**ZrHfTa2NbC5 (Imm2): in-plane stress against biaxial strain in the (001) plane**

The target is an in-plane stress of 6.636 GPa for ZrHfTa2NbC5 (Imm2), within 2.000 GPa. The setting to vary is the biaxial strain in the (001) plane. Each run uses PET-OMAD-S in UPET. We can run the calculation at -3, -1.5, +1.5 and +3 % only.

At −1.5 %, the first run gives −8.383 GPa.

The current value is too low. Physics tells us that more stretching needs more tensile stress. This points to +1.5 %, which gives 7.445 GPa.

That is close enough. The search took two runs.